Choosing a crystal with a set longitudinal speed of sound from a group of crystals that contain tellurium

This search looked for a crystal among 8 crystals that contain tellurium with a longitudinal speed of sound of 3.6 km/s, within 0.1 km/s. The longitudinal speed of sound was computed one candidate at a time, with Stillinger-Weber in LAMMPS 22 Jul 2025.

From earlier calculations, the volume per atom of every candidate was already known. These values are listed below.

```
candidate	structure	volume per atom (Å³)
Cd3Hg3TeS5	P3m1	26.3
Zn5Te2SeS2	I-4m2	24.0
Cd3HgTe2SeS	P3m1	29.9
Hg4Te3Se	Cm	32.2
ZnHg4Te5	Imm2	32.6
ZnCd3Te2Se2	Amm2	29.3
ZnCd4Hg3Te8	C2	33.1
ZnCd2Hg3Te3S3	Cm	28.3
```

Since earlier results for crystals that contain tellurium mostly paired a larger volume per atom with a lower longitudinal speed of sound, this was used to decide which candidate to try.

I started with ZnHg4Te5, which gave 2.9 km/s. To bring the value up, a candidate with a smaller volume per atom was needed. The choice was ZnCd3Te2Se2, at 29.3 Å³, and its result was 3.8 km/s. A straight line through the last two results put the target at a volume per atom of about 30.0 Å³. Of the remaining candidates, Cd3HgTe2SeS came closest, with 29.9 Å³, and it gave 3.5 km/s. This crystal was therefore the one sought, found after three runs.